The question here is at which share of La replaced by Y the density of KLaTe2 (R-3m) comes within 0.007 g/cm³ of 4.753 g/cm³. I answered it with PET-OMAD-S calculations in UPET 0.3.1. My runs can be set up at 0, 33.3, 66.7 and 100 % and nowhere else.

At 0 %, the first run gives 4.767 g/cm³. My first run used a setting at one end of the range, and its value came out too high. That leaves only the settings on one side, so I ran 33.3 % next. It gives 4.731 g/cm³. The search ends here without a match. 0 % and 33.3 % are neighbours among the available settings, and 4.753 g/cm³ lies between their results. Neither result is within the tolerance. Of the two, 0 % comes closest with 4.767 g/cm³. A linear interpolation places the target at about 13 %.